### A computational search of crystals that contain tin for a specified volume per atom

We search 8 crystals that contain tin for one with a volume per atom of 14.06 Å³ to within 0.40 Å³, computing each candidate in turn with PBE in VASP.

The following table gives the known mean atomic mass of every candidate.

```
candidate          mean atomic mass (u)
ZnSn2N3 (R-3m)                     57.5
Sn2As2Te (I4/mmm)                 103.0
Y4Sn3N4 (P-43m)                    69.8
ZnSn2N2 (Cmmm)                     66.2
Sn3Te (I4/mmm)                    120.9
GeSnSe3 (P6/mmm)                   85.7
Sn2PbS3 (Cm)                       90.1
Rb3Sn (Fm-3m)                      93.8
```

The choice of the next candidate follows a trend seen in earlier results for crystals that contain tin: a higher mean atomic mass mostly accompanies a larger volume per atom.

We start with GeSnSe3, which gives 31.81 Å³.

Since the value lies above the target, we choose ZnSn2N2, a crystal with a lower mean atomic mass (66.2 u). It returns 24.69 Å³.

To lower the result, the search moves to a lower mean atomic mass with ZnSn2N3 (57.5 u), which gives 14.01 Å³.

With the target of 14.06 Å³ met, this crystal is the one sought, found after three runs.